I searched for the pressure that gave ScGaN2 (P3m1) a volume per atom of 12.68 Å³ within 0.02 Å³, calculating each setting with PBEsol in VASP 6.6.1. The set of settings open to calculation was 0, 1.5, 3 and 6 GPa, and nothing else.

I started at 0 GPa, which gave 12.79 Å³. With the result too high, I used the fact that pressure lowers the volume per atom to pick the side of the next step. 1.5 GPa gave 12.67 Å³. The result was within the tolerance, which ended the search after two runs. By interpolation between the runs, the value of exactly 12.68 Å³ corresponded to roughly 1.38 GPa.